### SnSe (single layer): the biaxial strain in its plane required for a prescribed band gap

The aim was to find the biaxial strain in its plane that brings the band gap of SnSe (single layer) to 1.238 eV, within a tolerance of 0.008 eV, on the basis of HSE06@PBE calculations carried out in GPAW 26.7.0. The crystal structures used in these calculations had previously been relaxed at the PBE level. Runs can be carried out only at -0.75, 0, +0.75 and +1.5 %, with no intermediate settings.

A first calculation at 0 % gives a value of 1.179 eV. As the value falls short of the target and one run alone gives no indication of direction, we tried +1.5 % next and obtained 1.288 eV. From a straight line through the last two points, the target should lie at roughly +0.81 %. The run at +0.75 %, the nearest setting available, yields 1.235 eV. Since this is within the tolerance, the search is complete after three runs.